**The biaxial strain in the (001) plane at which ZnTe (zinc blende) reaches a target volume per atom**

The aim is to find the biaxial strain in the (001) plane that gives ZnTe (zinc blende) a volume per atom of 30.00 Å³, to within 0.03 Å³. We run calculations with LAK in VASP 6.6.1 to find it. The runs are limited to -1.5, -1, -0.5 and 0 %.

At 0 %, the first run gives 30.22 Å³.

The result was too high, so the setting had to change. From physics, stretching a crystal usually gives it more volume. This points to −1 %, which gave 29.92 Å³.

Fitting a straight line to the last two runs, we expect the target at about −0.73 %. We run at −0.5 %, as close as we can get. The result is 30.09 Å³.

The settings −1 % and −0.5 % are neighbours. The target of 30.00 Å³ lies between their results. Neither result is within the tolerance. The closest one is −1 %, with 29.92 Å³. A straight line between the two results reaches the target at about −0.76 %.